Calculations with PBE in VASP were used to locate the share of Mg replaced by Zn at which the mean nearest-neighbour distance of MgTe (zinc blende) came to 2.68 Å, within 0.01 Å. Only the settings 0, 25, 50, 75 and 100 % were available for the calculations.

At 75 %, the initial run resulted in 2.70 Å.

The value so far was too high, so a second calculation was performed at 50 % to determine the direction. This gave 2.72 Å.

A straight line through the last two runs reached the target at about 100 %. The nearest available setting, 100 %, gave 2.68 Å.

The target of 2.68 Å was thus met within the tolerance, and no further runs were made.